### Finding the share of Si replaced by Ge that gives Si3N4 (Fd-3m) a target volume per atom

The target here is a volume per atom of 8.617 Å³ for Si3N4 (Fd-3m), accepted within 0.060 Å³. Runs at different values of the share of Si replaced by Ge are calculated with PBE in GPAW 26.7.0 until one meets it. Calculations are possible at 0, 16.7, 66.7, 83.3 and 100 %. Settings in between these values are not covered.

The first run, at 0 %, gives 8.506 Å³. The first run used the setting at one end of the available range, and its result was too low. Only settings on one side of it remain, so the next run uses 66.7 %, which gives 9.669 Å³. The target falls between the results for 0 % and 66.7 %, so a setting between them is chosen next: 16.7 %, which gives 8.795 Å³. The search ends without a setting inside the tolerance. Between 0 % and 16.7 %, two adjacent settings, the result passes through 8.617 Å³, yet neither run is close enough. The nearer one is 0 %, giving 8.506 Å³, and a linear estimate puts the target at roughly 6 %.